Which of the crystals of space group I4mm has the wanted bulk modulus

Among 10 crystals of space group I4mm, we look for one with a bulk modulus of 154.94 GPa, to within 1.00 GPa. Each candidate is calculated in turn with EAM, using LAMMPS 22 Jul 2025.

For each candidate the volume per atom is known from earlier calculations, and the values are as follows.

```json
[
  {"candidate": "Au6Pt6WMo3", "volume per atom (Å³)": 16.53},
  {"candidate": "Au6Pt6W3Mo", "volume per atom (Å³)": 16.67},
  {"candidate": "CoPdPt", "volume per atom (Å³)": 13.57},
  {"candidate": "FeCoNi", "volume per atom (Å³)": 11.20},
  {"candidate": "Au3Pt3WMo", "volume per atom (Å³)": 16.60},
  {"candidate": "FeCoPd", "volume per atom (Å³)": 12.62},
  {"candidate": "Ti3Cu4W", "volume per atom (Å³)": 14.70},
  {"candidate": "Fe2Co2Pd3", "volume per atom (Å³)": 12.93},
  {"candidate": "Fe2Co2Ni", "volume per atom (Å³)": 11.34},
  {"candidate": "FeNi3Pt", "volume per atom (Å³)": 11.56}
]
```

For crystals of space group I4mm, earlier results suggest that where the volume per atom is larger, the bulk modulus is mostly higher as well. That points us toward the next candidate.

We start with FeCoPd, which gives 165.33 GPa.

Too high. The next candidate, FeNi3Pt, has a smaller volume per atom of 11.56 Å³ and gives 163.65 GPa.

Since the value is too high, we pick a candidate with a smaller volume per atom. That is FeCoNi, at 11.20 Å³, which yields 155.11 GPa.

The search is complete after three runs, since this crystal meets the requirement.